# Search among crystals of space group P3m1 for a target c-axis Drude plasma energy

Which of 12 crystals of space group P3m1 has a c-axis Drude plasma energy of 3.6 eV, within 0.1 eV? We calculate the c-axis Drude plasma energy for one candidate at a time, with r2SCAN in the unnamed code.

For each candidate, the Fermi velocity from earlier calculations is listed below.

```
candidate  mean Fermi velocity (×10⁵ m/s)
Cu2AgIr                              5.13
Ti2AlAg                              2.87
HfTaC                                3.27
NbMoSiC                              2.74
CuPd2Sb                              5.44
WMoN2                                3.79
AlWMoC                               3.53
TaVN                                 4.72
TiMoN                                4.97
AlRu                                 3.77
AuPdSnSb                             8.97
ZrHfCN                               5.60
```

In earlier results for crystals of space group P3m1, the c-axis Drude plasma energy is mostly higher where the Fermi velocity is higher. This is used to pick candidates.

The first candidate is WMoN2, with a c-axis Drude plasma energy of 6.3 eV.

The result is above the target, so the next candidate has a lower Fermi velocity. NbMoSiC, at 2.74 ×10⁵ m/s, gives 3.6 eV.

That matches the target of 3.6 eV, so this crystal is the one sought. The search ends after two runs.